**Screening crystals that contain oxygen for a target volume per atom**

The question is which of 13 crystals that contain oxygen has a volume per atom of 19.8 Å³, within 0.2 Å³. I calculate the volume per atom with PET-OMat-S in UPET 0.3.1, one candidate at a time.

Known values of the mean atomic mass for all candidates:

<table>
<tr><th>candidate</th><th>mean atomic mass (u)</th></tr>
<tr><td>La2Si2O7 (P2_1/m)</td><td>41</td></tr>
<tr><td>WMoTeO9 (P2/m)</td><td>46</td></tr>
<tr><td>BaSrZrHfO6 (P4/mmm)</td><td>59</td></tr>
<tr><td>PbCO3 (Pnma)</td><td>53</td></tr>
<tr><td>Zn2AlGa2InO8 (Pm)</td><td>39</td></tr>
<tr><td>Ta2NbMnO8 (Imm2)</td><td>53</td></tr>
<tr><td>SrLa2Sn3O9 (P-3m1)</td><td>58</td></tr>
<tr><td>Ti3NbO8 (P2/m)</td><td>30</td></tr>
<tr><td>Na6AsPO8 (P23)</td><td>23</td></tr>
<tr><td>BaHfFe2O6 (R3)</td><td>52</td></tr>
<tr><td>Li2FeO4 (Cmcm)</td><td>19</td></tr>
<tr><td>MgMnO3 (I4/mcm)</td><td>25</td></tr>
<tr><td>BaSrO2 (R-3m)</td><td>64</td></tr>
</table>

For crystals that contain oxygen, earlier results link a higher mean atomic mass to a larger volume per atom in most cases. That guided which candidate I took. The first candidate is Zn2AlGa2InO8, with a volume per atom of 11.4 Å³. Since the result is below the target, I picked a crystal with a higher mean atomic mass: BaSrO2, at 64 u. It gives 19.8 Å³. This crystal meets the criterion, so I stopped after two runs.